# BN (wurtzite): pressure required for a given volume per atom

We seek the pressure that brings the volume per atom of BN (wurtzite) to 5.88 Å³, within 0.01 Å³, using r2SCAN calculations in VASP. The admissible settings are 0, 2.5, 5, 7.5 and 10 GPa, and no others.

First result, at 10 GPa, is 5.77 Å³. Result so far: too low. Known relation: pressure lowers the volume per atom. Next setting accordingly: 5 GPa. Value: 5.84 Å³.

The linear estimate is about 2.1 GPa, and the nearest setting available is 2.5 GPa. It gives 5.88 Å³. The result lies within the tolerance around the target 5.88 Å³. The search stops after three runs.